## Searching among crystals with the rock-salt structure for a chosen maximum atomic spin moment

Calculations with r2SCAN in the unnamed plane-wave code are used to identify which of 9 crystals with the rock-salt structure reaches a maximum atomic spin moment of 3.40 μB, within 0.08 μB. The candidates are treated one at a time. The table below lists the candidates together with their mean nearest-neighbour distance, as obtained in earlier calculations.

```
candidate,mean nearest-neighbour distance (Å)
NdSe,3.0079
NdS,2.8885
FeO,2.1322
CoH,1.8425
NdTe,3.2164
MnSe,2.7113
NiO,2.0943
NiCl,2.4742
CrN,2.0917
```

In crystals with the rock-salt structure, as earlier calculations show, a larger mean nearest-neighbour distance mostly coincides with a larger maximum atomic spin moment. The search takes this tendency as its guide.

The first calculation, for NiO, yields 1.67 μB.

The result falls short of the target, and the search turns to a larger mean nearest-neighbour distance. The choice is NdS, at 2.8885 Å, which yields 3.31 μB.

Linear estimation gives a mean nearest-neighbour distance of about 2.9321 Å for the target. Among the candidates left, NdSe lies nearest at 3.0079 Å, and its result is 3.38 μB.

With this value close to 3.40 μB, the search has found its crystal after three runs.